Among 11 crystals of space group C2, one with an effective electron mass of 0.478 mₑ ± 0.020 mₑ is to be found. PBEsol calculations in VASP are made for one candidate at a time. From earlier calculations, the following values of band gap are available for the candidates:

```
candidate       band gap (eV)
SiGe2Sn3N8              0.767
LaYNb2O8                3.541
KCrAs2S7                0.459
Na8TiSn3O12             2.827
Al3InCu2Au2Te8          0.445
Al4GaSb2AsP2            0.692
Zn6Te2Se3S              1.108
Si2SnO6                 3.321
Zn3Cd4HgTe8             0.595
HfSiGe2O8               4.333
Al3BiO6                 3.504
```

Among crystals of space group C2, a larger band gap has mostly been found together with a larger effective electron mass in earlier results. The choice of the next candidate was guided by this. Al3InCu2Au2Te8 is calculated first, and its effective electron mass comes out as 0.051 mₑ. The value lies below the target, and a candidate with a larger band gap is taken: Na8TiSn3O12 (2.827 eV), which gives 0.467 mₑ. This crystal matches the target of 0.478 mₑ within the tolerance and is taken as the result of the search.